## Tuning SiC (zinc blende) to a wanted ionisation energy by varying the thickness of a hydrogen-capped film with (110) faces

To find the thickness of a hydrogen-capped film with (110) faces that brings the ionisation energy of SiC (zinc blende) to 5.68 eV (within 0.01 eV), I ran a series of HSE06@PBE calculations with GPAW. The crystal structures were relaxed beforehand with r2SCAN, not with the method used for these values. The settings available are 6.2, 9.2, 12.3 and 15.4 Å. No other values can be run.

The run at 6.2 Å is the starting point, and it yields 5.77 eV. Too high on the first try, and that try was already at one end of the range. So the remaining candidates all lie on one side, and the next run uses 12.3 Å, giving 5.65 eV.

Since 6.2 Å and 12.3 Å bracket the target, I tried 9.2 Å, which lies between them. That gives 5.68 eV. The result is within the tolerance around the target, which ends the search after three runs.